The question here is at which biaxial strain in the (0001) plane the in-plane stress of Zn2GeSnO6 (R3) reaches -8.232 GPa, within 0.700 GPa. I answer it with calculations using PBE in GPAW. For reference, the settings that can be run are -2, -1, +1 and +2 %. Values in between cannot be computed directly.

First run: at +2 %, the value is 6.953 GPa.

So far the result is too high. It is known that more stretching needs more tensile stress. That points to +1 % as the next setting, and it gives 3.582 GPa.

From the last two runs, a linear estimate gives -2.5 %. The closest setting available is -2 %, and it gives -7.762 GPa.

The run at -2 %, with -7.762 GPa, meets the target. Three runs were needed.